## Finding the pressure that gives Sc2AlInO6 (R3) a chosen volume per atom

This example asks at which pressure the volume per atom of Sc2AlInO6 (R3) equals 11.031 Å³, to within 0.020 Å³. We answer it by calculations in SIESTA with WC. Calculations are available only at the following settings: 0, 2, 4 and 6 GPa.

At 6 GPa, the first calculation gives 10.813 Å³.

The value so far is too low. Since pressure lowers the volume per atom, the next setting should lie on the side this indicates, so we try 4 GPa. It gives 10.920 Å³.

A straight line through the last two runs reaches the target at about 1.9 GPa. The nearest available setting is 2 GPa, which gives 11.033 Å³.

That is close enough to 11.031 Å³, and the search stops after three runs.

The following table gathers every run from this section, in the order in which it was performed.

| pressure (GPa) | volume per atom (Å³) |
|---|---|
| 6 | 10.813 |
| 4 | 10.920 |
| 2 | 11.033 |